In this example we search among 11 crystals that contain lanthanum. The goal is a density of states near the Fermi level of 0.371 states/eV per atom, within 0.040 states/eV per atom. We run rSCAN calculations in VASP 6.6.1, one candidate after another.

We already know the mean nearest-neighbour distance for every candidate from earlier calculations. Here they are.

\begin{tabular}{lrr}
\hline
candidate & structure & mean nearest-neighbour distance (Å) \\
\hline
LaPt5 & P6/mmm & 2.775 \\
LiLaAg2 & P4/mmm & 3.125 \\
La2Bi & I4/mmm & 3.376 \\
LaPd2As2 & I4/mmm & 2.687 \\
LaO & rock salt & 2.569 \\
LaRe2SiC & Cmcm & 2.239 \\
LaH2 & fluorite & 2.450 \\
La2InAu2Ge & P3m1 & 2.871 \\
La2VMoN4 & P-6m2 & 2.229 \\
LaAl2 & cubic Laves & 3.039 \\
LaN2 & fluorite & 2.521 \\
\hline
\end{tabular}

We can use earlier results for crystals that contain lanthanum. In these, a larger mean nearest-neighbour distance usually comes with a higher density of states near the Fermi level. So the mean nearest-neighbour distance helps us choose.

The search starts at LaRe2SiC. There the density of states near the Fermi level is 0.464 states/eV per atom. The value lies above the target. The next candidate should have a smaller mean nearest-neighbour distance. La2VMoN4 has 2.229 Å, and it gives 0.382 states/eV per atom. So this crystal matches the target of 0.371 states/eV per atom. We can stop the search now.